This search goes through 10 crystals of space group Cmmm that contain oxygen to find one with a density of 8.218 g/cm³, within 0.100 g/cm³. The density is calculated with r2SCAN in VASP, one candidate at a time. Before starting, here is the mean atomic mass of each candidate, which is already known.

```
candidate   mean atomic mass (u)
GaMoO4                      38.3
CrWO6                       41.5
Sr3HfTa2O9                  63.1
CaZnO2                      34.4
BaTi3Pb2O9                  56.0
ZrHf2SiO8                   50.4
HfGeO4                      52.5
LiTa2AgO6                   57.3
TaSO                        76.3
BaCuO2                      58.2
```

Among crystals of space group Cmmm that contain oxygen, those with a higher mean atomic mass have mostly shown a higher density in earlier results. That rule guides the choice here. To start, we calculate ZrHf2SiO8 and obtain 7.428 g/cm³. Because the result is too low, we choose LiTa2AgO6, whose mean atomic mass of 57.3 u is higher. Its result is 8.033 g/cm³. Next, we draw a straight line through the last two results. It meets the target near a mean atomic mass of 59.4 u, so we take BaCuO2, the closest remaining candidate at 58.2 u, and get 6.324 g/cm³. Contrary to expectation, BaCuO2 moved the result away from the target. The mean atomic mass alone does not decide the outcome, and the search goes on. Because the result is too low, we choose TaSO, whose mean atomic mass of 76.3 u is higher. Its result is 8.245 g/cm³. This is the crystal we were looking for, so the search is finished.